Which of the crystals of space group Cmmm that contain oxygen has the wanted shear modulus?

This example searches 12 crystals of space group Cmmm that contain oxygen for a shear modulus of 125 GPa, within 2 GPa. Using VASP 6.6.1 with PBEsol, we calculate the candidates one by one.

For each candidate, the mean nearest-neighbour distance is known from earlier calculations:

```json
[
  {"candidate": "ScTaO4", "mean nearest-neighbour distance (Å)": 1.997},
  {"candidate": "Si3CO8", "mean nearest-neighbour distance (Å)": 1.688},
  {"candidate": "ZrSnO4", "mean nearest-neighbour distance (Å)": 2.080},
  {"candidate": "CrSnO4", "mean nearest-neighbour distance (Å)": 1.934},
  {"candidate": "HfSi2SnO8", "mean nearest-neighbour distance (Å)": 1.842},
  {"candidate": "SrZr2PbO6", "mean nearest-neighbour distance (Å)": 2.194},
  {"candidate": "SiTeO4", "mean nearest-neighbour distance (Å)": 1.866},
  {"candidate": "ZrGeO4", "mean nearest-neighbour distance (Å)": 1.942},
  {"candidate": "ZrSiO4", "mean nearest-neighbour distance (Å)": 1.853},
  {"candidate": "Hf2GeSnO8", "mean nearest-neighbour distance (Å)": 1.978},
  {"candidate": "NbMnO4", "mean nearest-neighbour distance (Å)": 1.952},
  {"candidate": "NbTlO4", "mean nearest-neighbour distance (Å)": 2.015}
]
```

For crystals of space group Cmmm that contain oxygen, a larger mean nearest-neighbour distance has mostly gone together with a lower shear modulus in earlier results. We use this to decide which candidate to try.

The search starts with CrSnO4, which gives 96 GPa. Below the target: a smaller mean nearest-neighbour distance is needed, and HfSi2SnO8, at 1.842 Å, gives 132 GPa. A straight line through the last two results puts the target at a mean nearest-neighbour distance of about 1.860 Å. Of the remaining candidates, SiTeO4 comes nearest, with 1.866 Å, and gives 88 GPa. As the value falls short of the target, a crystal with a smaller mean nearest-neighbour distance is chosen next. This is ZrSiO4, at 1.853 Å, and the result is 127 GPa. This matches the target within the tolerance, so this crystal is the one we were looking for.